This search looks for the share of Te replaced by Se that gives Te (P3_121) a density of 6.430 g/cm³, with a tolerance of 0.060 g/cm³. All runs use PBE+D3(BJ) in Quantum ESPRESSO 7.5. Runs are available only at 0, 33.3, 50, 91.7 and 100 %.

A first calculation at 91.7 % yields 5.520 g/cm³.

Since the value is too low and its trend unknown, the next run goes to 100 % and gives 5.364 g/cm³.

A linear estimate from the last two results puts the target near 43.3 %. The closest setting is 50 %, which gives 6.112 g/cm³.

A straight line through the last two runs reaches the target at about 28.7 %. The nearest available setting, 33.3 %, gives 6.398 g/cm³.

The value is close enough to the target, so no further run is needed. The search took four runs.